The formation energy of crystals of space group Imm2: locating a target value

Which of the 14 crystals of space group Imm2 has a formation energy of −0.516 eV/atom? A result within 0.100 eV/atom is accepted, and the formation energy is obtained for each candidate separately from SevenNet-0+D3(BJ) calculations in SevenNet.

For each candidate, the mean nearest-neighbour distance has been calculated previously. These values are collected in the table.

```
candidate   mean nearest-neighbour distance (Å)
Al2Ga2InP5                                 2.38
Ti2SO                                      2.17
Mo2TeS3                                    2.45
Al5Sb4As                                   2.58
Zr2SiSnO8                                  1.92
Cd2HgSeS2                                  2.57
Hf2SiGeO8                                  1.87
SnSiO4                                     1.70
ZnCd2O3                                    2.07
Ti2SiGeO8                                  1.84
Ga5Sb4As                                   2.58
ZnCd2Te3                                   2.70
SrHf2PbO6                                  2.17
TaNbP2                                     2.50
```

Earlier results for crystals of space group Imm2 show a tendency for a larger mean nearest-neighbour distance to go with a higher formation energy, and this tendency guides the search.

A first calculation is made for Ti2SO, giving −1.914 eV/atom. Since the result falls short of the target, the next candidate should have a larger mean nearest-neighbour distance. Al5Sb4As is chosen (2.58 Å), and −0.157 eV/atom is obtained. Drawing a straight line through the two most recent results places the target near a mean nearest-neighbour distance of 2.50 Å. The candidate closest to this is TaNbP2 (2.50 Å), which yields −1.001 eV/atom. From a linear estimate based on the last two results, the target should be met at a mean nearest-neighbour distance near 2.55 Å. The closest candidate left is Cd2HgSeS2, with 2.57 Å, for which −0.491 eV/atom is obtained. The crystal sought has thus been found, after four runs.